## Crystals of space group P1: screening by density

Calculations with r2SCAN in VASP 6.6.1 are used to identify, among 11 crystals of space group P1, a crystal with a density of 3.561 g/cm³, within 0.200 g/cm³. Candidates are taken one at a time.

Known values of the mean atomic mass for all candidates are given in the table.

```
candidate     mean atomic mass (u)
Ga3AlN4                       36.5
HgTe                         164.1
LaAgS2                        77.7
SiC                           20.0
Ga2AsP                        61.3
PbHNO4                        40.9
AlN                           20.5
TiAl3                         32.2
Cs7Pb7BiBr24                 115.6
H10SO4                         7.1
N                             14.0
```

For crystals of space group P1, a higher mean atomic mass has in earlier results usually been accompanied by a higher density. The next candidate was selected accordingly.

The first candidate is HgTe, with a calculated density of 8.357 g/cm³. To lower the result, a candidate with a lower mean atomic mass is selected: Ga2AsP (61.3 u), giving 4.747 g/cm³. A straight line through the last two results puts the target at a mean atomic mass of about 27.5 u. Of the remaining candidates, TiAl3 comes nearest, with 32.2 u, and gives 3.457 g/cm³. This crystal is therefore the one sought.